This section finds the share of Ge replaced by Sn giving SiGe3O8 (P2/m) a lattice parameter b of 2.85 Å, within 0.01 Å, using PBE calculations in the unnamed code. No runs are provided outside the set 0, 33.3, 66.7 and 100 %.

At 66.7 %, the first calculation yields 3.03 Å.
This is too high. A single run does not show which direction lowers the value, so a second run is made at 100 %. It gives 3.12 Å.
A linear estimate based on the last two runs gives 0 %. The closest available setting is 0 %. It yields 2.85 Å.
The result matches 2.85 Å within the tolerance. The search ends after three runs.